# Candidates for a given minimum direct gap among crystals that contain gallium

The question addressed is which of 12 crystals that contain gallium has a minimum direct gap of 1.725 eV, within 0.070 eV. The minimum direct gap is calculated one candidate at a time with SCAN in GPAW 26.7.0. Values of volume per atom from earlier calculations are given below for each candidate.

| candidate | structure | volume per atom (Å³) |
|---|---|---|
| LuGaO3 | Cm | 16.38 |
| GaAlP2 | P-4m2 | 20.49 |
| GaAlSb2 | P-4m2 | 28.76 |
| GaAl3N4 | Pm-3m | 8.59 |
| Al2Ga2SbAs3 | P-4m2 | 24.31 |
| AlGa2AsP2 | P3m1 | 21.26 |
| GaP | wurtzite | 20.52 |
| AlGaSbAs | R3m | 25.63 |
| Ga2AsP | P-4m2 | 21.63 |
| Ga2AsP | P3m1 | 21.63 |
| Ga2SbP | P-4m2 | 24.24 |
| AlGaAsP | Pmm2 | 21.62 |

The selection is guided by a trend seen in earlier results for crystals that contain gallium: where the volume per atom is larger, the minimum direct gap is mostly smaller.

A first calculation was made for Ga2AsP (P-4m2), giving 1.427 eV. The value is too low. The search moves to a smaller volume per atom. For GaAlP2, with 20.49 Å³, the result is 2.011 eV. That is too high, so the next candidate should have a larger volume per atom: AlGa2AsP2, with a volume per atom of 21.26 Å³. It gives 1.874 eV. Since the result was too high, AlGaAsP was chosen next for its larger volume per atom of 21.62 Å³. A value of 1.762 eV was obtained. The target of 1.725 eV is met by this crystal, so the search is ended here.